# Screening crystals that contain zirconium by transverse speed of sound

The task is to find which of 14 crystals that contain zirconium has a transverse speed of sound of 3.4 km/s, to within 0.1 km/s. Calculations with PBE in VASP give the transverse speed of sound of one candidate at a time. The following table gives the known mean atomic mass of all candidates.

| candidate | mean atomic mass (u) |
|---|---|
| ZrB2 (P6/mmm) | 37.6 |
| BaSrZrTiO6 (F-43m) | 46.0 |
| ZrHfGe2O6 (P4/mmm) | 51.1 |
| ZrVSi2 (Pmmm) | 49.6 |
| Zr4Co4Sb3As (P-43m) | 86.7 |
| ZrC (zinc blende) | 51.6 |
| PbZrO3 (cubic perovskite) | 69.3 |
| YbZrSi2 (Amm2) | 80.1 |
| Zr3HfN4 (Pm-3m) | 63.5 |
| Sr2ZrPbO6 (P4/mmm) | 57.0 |
| ZrZn3 (Fm-3m) | 71.8 |
| Zr2Zn (I4/mmm) | 82.6 |
| Mg2ZrHfO6 (P4/mmm) | 41.4 |
| Zr2SN2 (P6_3/mmc) | 48.5 |

For crystals that contain zirconium, earlier results link a higher mean atomic mass to a lower transverse speed of sound in most cases, and the search relies on this link. The first candidate is Mg2ZrHfO6, and its transverse speed of sound is 3.8 km/s. Too high, so we pick a crystal with a higher mean atomic mass. The choice is Zr2SN2, at 48.5 u, which gives 3.6 km/s. A linear estimate calls for a mean atomic mass of about 55.6 u. The nearest candidate still untried is Sr2ZrPbO6, at 57.0 u, and its result is 3.4 km/s. This meets the target of 3.4 km/s, so this crystal is the one sought.